For Sn2SeS (Pmm2), the biaxial strain in the (001) plane is varied until the density comes to 5.615 g/cm³ within 0.010 g/cm³. Runs use VASP with r2SCAN+SOC. The available settings are -2, -1, 0, +1 and +2 %. Runs at other settings are not possible.

At 0 %, the first calculation gives 5.497 g/cm³. With the value too low, the search moves toward −1 % because stretching a crystal usually lowers its density. That run gives 5.554 g/cm³.

The last two runs give a linear estimate of about −2.1 %, so the next run is at −2 %, the nearest available setting. It gives 5.610 g/cm³. The tolerance is met, which completes the search after three runs.